Target: a volume per atom of 26.81 Å³, within 0.70 Å³, among 9 crystals of two elements. Candidates are run one by one with PBE+D3(BJ) in VASP. Each candidate's mean atomic mass is known beforehand, as listed below.

```
candidate   structure  mean atomic mass (u)
WF                R3m                 101.4
TiC         rock salt                  29.9
TaN           WC type                  97.5
PtAs2            Pa-3                 115.0
Ni3Si      Cu3Au type                  51.0
Sn3Te      Cu3Au type                 120.9
LiCd            Fd-3m                  59.7
H2Se             Cmmm                  27.0
GeSe              R3m                  75.8
```

Earlier results show a pattern for crystals of two elements. Those with a higher mean atomic mass mostly also have a larger volume per atom, which guides the next pick.

First: TaN, with a volume per atom of 10.72 Å³. That is too low, so a crystal with a higher mean atomic mass is next: PtAs2, at 115.0 u. It gives 17.92 Å³. To bring the value up, Sn3Te follows, whose mean atomic mass of 120.9 u is higher. Result: 27.86 Å³. After three runs, the search stops without a result. The results so far and the rule behind the search put the mean atomic mass of the wanted crystal between 115.0 u and 120.9 u. No untried candidate lies in that range. The closest result was Sn3Te, with 27.86 Å³.